# A target band gap among crystals that contain hafnium

One at a time, 13 crystals that contain hafnium are calculated with rev-vdW-DF2 in Quantum ESPRESSO until one shows a band gap of 1.0 eV, within 0.2 eV. Before these calculations, the structures were relaxed with another method, PBEsol.

For every candidate the mean atomic mass is already known, as listed below.

| candidate | structure | mean atomic mass (u) |
|---|---|---|
| Hf2TiNbN4 | Pmmm | 69.22 |
| Rb2HfCl6 | Fm-3m | 62.46 |
| Hf4SiC | Imma | 125.68 |
| ZrHfO4 | Cmmm | 55.62 |
| Ba3ZrHf2O9 | P4/mmm | 66.95 |
| ZrHfO4 | P-4m2 | 55.62 |
| Hf6NiSb2 | P-62m | 152.57 |
| Hf3N4 | Fd-3m | 84.50 |
| HfO2 | P2_1/c | 70.16 |
| HfTiGe2 | Pmmn | 92.90 |
| ScZrHf2N | Cmcm | 101.43 |
| HfN | NiAs type | 96.25 |
| ZrHf3O8 | Pmm2 | 62.89 |

Earlier results for crystals that contain hafnium show that those with a higher mean atomic mass mostly have a smaller band gap, which guides the choice among these candidates.

The search starts with HfN, which gives 0.0 eV. The value falls short, so the choice falls on a lower mean atomic mass: Hf3N4 (84.50 u) yields 0.9 eV. Since this is within the tolerance of the target value, this crystal is the one that was looked for, found after two runs.